**Search over the share of Ni replaced by Pd for a target density of states near the Fermi level of Ni3C (R-3c)**

For Ni3C (R-3c), the share of Ni replaced by Pd was varied to bring the density of states near the Fermi level to 0.57 states/eV per atom, within 0.01 states/eV per atom. Each run was a BEEF-vdW calculation in VASP 6.6.1. All crystals had first been relaxed with r2SCAN, and these structures were then used for the calculations. For this question, the available settings were 0, 16.7, 50, 83.3 and 100 %, and each run used one of these values.

The first setting tried was 100 %, and the result was 0.41 states/eV per atom.
The value from the first run was too low, and that run had been made at one end of the range of settings. This left only settings on one side, and of these 83.3 % was run next, giving 0.43 states/eV per atom.
The last step had not gone far enough, although the direction was correct. The next run, at 16.7 %, gave 0.58 states/eV per atom.
This met the target of 0.57 states/eV per atom within the tolerance, so the search was complete.
By interpolating between the runs, I estimated that exactly 0.57 states/eV per atom would be reached at about 21.1 %.